The question is which of 13 crystals of three elements has a density of 5.7 g/cm³, within 0.2 g/cm³. The density is calculated for one candidate at a time, with LDA in ABINIT 10.8.3.

The mean atomic mass of all candidates is already available. It is listed below.

```
candidate     structure  mean atomic mass (u)
BaSr2Hg3          P-3m1                   152
Mg3PN             Pm-3m                    24
TlBiS2             R-3m                   119
ZrAlNi2         Heusler                    59
Al3As2N           I-4m2                    41
InAlN2              R3m                    42
B3AsP2             P3m1                    28
LiInO            P4/mmm                    46
BaAgSb         P6_3/mmc                   122
GaBN2             P-6m2                    27
In3As2N           I-4m2                    85
LiMgN      half-Heusler                    15
LiAgS      half-Heusler                    49
```

Earlier results for crystals of three elements show a pattern. Those with a higher mean atomic mass mostly have a higher density. This guides our choice among them.

The first crystal tried is ZrAlNi2. The result is 7.3 g/cm³. Since the result is too high, the next candidate has a lower mean atomic mass. It is Mg3PN, whose mean atomic mass is 24 u. The calculation gives 2.8 g/cm³. Drawing a straight line through the two latest results gives a mean atomic mass of about 47 u. The nearest candidate left is LiInO, with a mean atomic mass of 46 u. Its result is 6.0 g/cm³. A straight line through the last two results puts the target at a mean atomic mass of about 44 u. Among the remaining candidates, InAlN2 comes nearest, at 42 u. It gives 5.6 g/cm³. This crystal meets the target within the tolerance. No further candidates are needed.